### The elastic constant C44 of crystals of three elements: looking for a target value

Which of 16 crystals of three elements has an elastic constant C44 of 163.26 GPa, within 6.00 GPa? To find out, the elastic constant C44 was calculated for one candidate after another with PET-OMat-S in UPET 0.3.1. Earlier calculations give the volume per atom for every candidate, as shown in the following table.

```
candidate,structure,volume per atom (Å³)
YPbBi2,P4/mmm,30.4
V2Cu3Ir3,P-4m2,13.2
VSi3C4,P3m1,10.8
AlNiCu,P3m1,12.4
Zn5NiCu4,P4/mmm,12.8
InBP2,P3m1,18.1
Mg3Cu3Sb4,P-43m,24.7
Li3NbS4,P-43m,28.2
V2ReW,Heusler,14.3
ScVHg,I4mm,19.2
PrNi2Si3,P6/mmm,14.9
BPO4,I-4,11.0
MnNi5Ir6,P4/mmm,12.7
Mn3SeS2,I-4m2,23.7
HgZnTe2,R3m,33.1
HfRu2N3,P-3m1,10.3
```

For crystals of three elements, earlier results suggest that a larger volume per atom usually goes with a lower elastic constant C44. This trend helped to decide which candidate to try next.

The calculation for ScVHg, the first candidate, gives 60.09 GPa.

The value is below the target, so the next candidate has a smaller volume per atom. This is HfRu2N3 (10.3 Å³), which gives 162.37 GPa.

The result is within the tolerance of the target, which means this is the crystal being looked for. The search took two runs.